## Determination of the biaxial strain in the (0001) plane that yields a prescribed volume per atom in CsLaS2 (R-3m)

The biaxial strain in the (0001) plane at which the volume per atom of CsLaS2 (R-3m) reaches 33.659 Å³, within 0.060 Å³, is sought here by calculations with PBE in SIESTA. The settings considered here are restricted to 0, +1, +2 and +3 %.

The search is begun at 0 %, where 33.194 Å³ is found. It is known that stretching a crystal usually gives it more volume. With the current value too low, the calculation was therefore repeated at +2 %, which yielded 34.059 Å³.

A straight line through the last two runs reaches the target at about +1.1 %. The nearest available setting, +1 %, gives 33.630 Å³. The target is thus reached within the tolerance, and the search was completed after three runs.